Finding the right pressure for the lattice parameter a of PbZrO3 (cubic perovskite)

To find the pressure at which PbZrO3 (cubic perovskite) has a lattice parameter a of 4.1121 Å (within 0.0040 Å), I did a series of PBEsol runs with CP2K 2026.2. I should mention that I'm limited to 0, 4, 8 and 12 GPa, and runs at any other setting aren't possible.

To begin with I did a run at 0 GPa and got 4.1703 Å. Because pressure usually shortens the lattice parameters, a value that is too high tells you which side of the range to search. I therefore went to 8 GPa and got 4.1102 Å. That falls within the tolerance, so no further runs were needed. Exactly 4.1121 Å would, by interpolation between the runs, correspond to about 7.75 GPa.